### Searching films that contain oxygen for a target electron affinity

This section searches 13 films that contain oxygen for an electron affinity of 5.27 eV, with a tolerance of 0.10 eV. Each candidate is calculated in turn with LDA using GPAW 26.7.0. The geometries had been optimized with r2SCAN prior to the calculations reported here.

The band gap of the candidates, as obtained in earlier calculations, is summarised in the following table.

\begin{tabular}{lrrr}
\hline
candidate & crystal structure & film & band gap (eV) \\
\hline
PbSO3(010) & P2\_1/m & 10.8 Å & 2.85 \\
Zn2AgBO4(100) & I-42m & 9.5 Å & 0.66 \\
SiGeO4(001) & P-42\_1m & 16.8 Å & 0.86 \\
MgHf2O5(010) & Cmcm & 10.3 Å & 3.39 \\
MgZnO2(11-20) & P-6m2 & 5.2 Å & 1.33 \\
Ta2O5(001) & C2/c & 5.4 Å & 2.60 \\
NbBiO4(110) & Cmc2\_1 & 3.8 Å & 2.69 \\
GeSnO4(100) & P-42\_1m & 6.9 Å & 1.68 \\
MgO(11-20) & wurtzite & 13.2 Å & 3.09 \\
SnO2(001) & Fd-3m & 6.7 Å & 1.16 \\
Sr2ZrTiO6(100) & I4/m & 11.2 Å & 2.85 \\
CdSeO4(100) & Pmn2\_1 & 13.1 Å & 2.02 \\
AlPO4(110) & C222\_1 & 10.2 Å & 5.16 \\
\hline
\end{tabular}

Within films that contain oxygen, earlier results link a larger band gap to a smaller value of electron affinity in most cases. The candidates are chosen accordingly.

Starting with GeSnO4(100), the electron affinity is found to be 6.41 eV. Because the result is too high, PbSO3(010) is calculated next. Its band gap of 2.85 eV is larger, and it yields 3.20 eV. A straight line through the last two results places the target at a band gap of about 2.10 eV. Of the remaining candidates, CdSeO4(100) comes closest with 2.02 eV, and it gives 6.14 eV. The last two results, joined by a straight line, point to a band gap of about 2.27 eV. Ta2O5(001), with 2.60 eV, is the closest remaining candidate and gives 5.22 eV. This is the crystal that was looked for, and the search ends.